Calculations with r2SCAN in VASP 6.6.1 are used to find the biaxial strain in the (001) plane for which RhBi2 (P2_1/c) attains a mean nearest-neighbour distance of 2.731 Å, to within 0.002 Å. The settings considered here are restricted to -3, -1.5, 0, +1.5 and +3 %.

Starting at -3 %, the calculation gives 2.680 Å. It is known that stretching a crystal usually moves its atoms apart. With the current value too low, the calculation was therefore repeated at 0 %, which yielded 2.717 Å. From a straight line through the two most recent results, the target is expected at about +1.1 %. The run is made at +1.5 %, the nearest available setting, and gives 2.731 Å. With this value, the target of 2.731 Å is met within the tolerance, so the search was ended after three runs.